The density of states near the Fermi level of Fe (fcc) should come to 1.297 states/eV per atom, within 0.030 states/eV per atom. Runs with AM05 in VASP search for the share of Fe replaced by Co that gives it. Relaxation of the structures was done earlier with PBEsol, not with the method used here. The only available settings are 12.5, 62.5, 75 and 100 %.

At 12.5 %, the first run gives 1.714 states/eV per atom. Because the first run already sits at the end of the available range and its result is too high, the search continues on the one remaining side with 75 %, which yields 1.207 states/eV per atom. From the last two runs, a straight line points to about 64 %. Running at the nearest setting, 62.5 %, gives 1.296 states/eV per atom. With this result inside the tolerance, the search is complete.

Below are all runs from this page, in the order they were made.

| share replaced (%) | DOS within 0.4 eV of the Fermi level (states/eV per atom) |
|---|---|
| 12.5 | 1.714 |
| 75 | 1.207 |
| 62.5 | 1.296 |